Which of the 10 crystals of space group P2/m that contain iron reaches a density of states near the Fermi level of 0.93 states/eV per atom, within 0.02 states/eV per atom, follows from calculations with PBE in GPAW, run for one candidate at a time.

The table below lists the mean nearest-neighbour distance for each candidate, taken from earlier calculations.

<table>
<tr><th>candidate</th><th>mean nearest-neighbour distance (Å)</th></tr>
<tr><td>MnFe2Pd3</td><td>2.632</td></tr>
<tr><td>MnFe2Pt3</td><td>2.649</td></tr>
<tr><td>MnFe2Ni</td><td>2.473</td></tr>
<tr><td>MnFe3</td><td>2.433</td></tr>
<tr><td>MnFe2CoNi2</td><td>2.463</td></tr>
<tr><td>Fe2CoCu</td><td>2.533</td></tr>
<tr><td>FeNi</td><td>2.498</td></tr>
<tr><td>Ti2FeMo</td><td>2.568</td></tr>
<tr><td>MnFe7</td><td>2.442</td></tr>
<tr><td>Fe2NiPt</td><td>2.605</td></tr>
</table>

For crystals of space group P2/m that contain iron, earlier results link a larger mean nearest-neighbour distance to a lower density of states near the Fermi level in most cases. The choice of the next candidate follows this trend. The first result, for FeNi, is 0.81 states/eV per atom. The result falls short of the target. The search moves to a smaller mean nearest-neighbour distance and takes MnFe2CoNi2 (2.463 Å), which gives 0.70 states/eV per atom. Contrary to the rule of thumb, the value for MnFe2CoNi2 lies further from the target, so other factors besides the mean nearest-neighbour distance play a part. Since the value lies below the target, the search picks MnFe3, whose mean nearest-neighbour distance of 2.433 Å is smaller. It gives 1.02 states/eV per atom. A straight line through the last two results puts the target at a mean nearest-neighbour distance of about 2.441 Å. Among the remaining candidates, MnFe7 comes nearest (2.442 Å) and gives 0.93 states/eV per atom. The search ends here, after four runs, with this crystal as the answer.